Candidates from films that contain scandium with a target band gap

Which of 9 films that contain scandium has a band gap of 4.1 eV, within 0.1 eV? The band gap is calculated for one candidate at a time with PBEsol in VASP. Earlier calculations give the mean nearest-neighbour distance of each candidate:

```
candidate	crystal structure	film	mean nearest-neighbour distance (Å)
Sc2O3(0001)	R-3c	9.4 Å	2.0218
Sc2TiNbGa4(110)	–	8 Å, Ti at the surface	2.7942
YSc2InN4(100)	I4/mmm	11.6 Å	2.2450
ScNiSb(110)	half-Heusler	4.3 Å	2.4193
ScAlTeC(11-20)	R3m	11.4 Å	2.1254
Sc2S2O(0001)	–	7 Å, S at the surface	2.3196
Sc9InCd2(111)	–	8 Å, Cd at the surface	3.0867
YScAs2(110)	P4/mmm	8.4 Å	2.7450
ScAlAsP(100)	Pmn2_1	6.1 Å	2.4114
```

Among films that contain scandium, a larger mean nearest-neighbour distance mostly goes with a smaller band gap, according to earlier results. The search uses this.

The search starts with ScAlAsP(100), which gives 0.8 eV.

Since the value is below the target, a candidate with a smaller mean nearest-neighbour distance follows: Sc2O3(0001), at 2.0218 Å. Result: 4.1 eV.

The target value 4.1 eV is met by this crystal, and the search stops.